Finding the right biaxial strain in the (001) plane for a target volume per atom of LaPd2Si2 (I4/mmm)

We want to find the biaxial strain in the (001) plane at which LaPd2Si2 (I4/mmm) has a volume per atom of 18.33 Å³, to within 0.02 Å³. The calculations use PBE in VASP 6.6.1. In this set of calculations, runs are possible at -0.75, 0, +0.75 and +1.5 % and nowhere in between.

A first run at 0 % comes out at 18.48 Å³.

The current value is too high. From physics, stretching a crystal usually gives it more volume, so the search moves on to -0.75 %. The result is 18.34 Å³.

That meets the target, so we stop after two runs.